### Choice of biaxial strain in the (100) plane for a target density of Fe9NiPdPt (Amm2)

Runs with EAM in LAMMPS determine at which biaxial strain in the (100) plane the density of Fe9NiPdPt (Amm2) comes to 10.065 g/cm³, within 0.010 g/cm³. Results can be obtained for -4.5, -3, -1.5 and 0 %, but not for intermediate or other settings.

At 0 %, the first run yields 9.902 g/cm³.

The value so far is too low. Since stretching a crystal usually lowers its density, the next setting is -3 %, which gives 10.068 g/cm³.

The result meets the target of 10.065 g/cm³ within tolerance, so the search stops here, after two runs.

Interpolation between the runs places exactly 10.065 g/cm³ at about -2.95 %.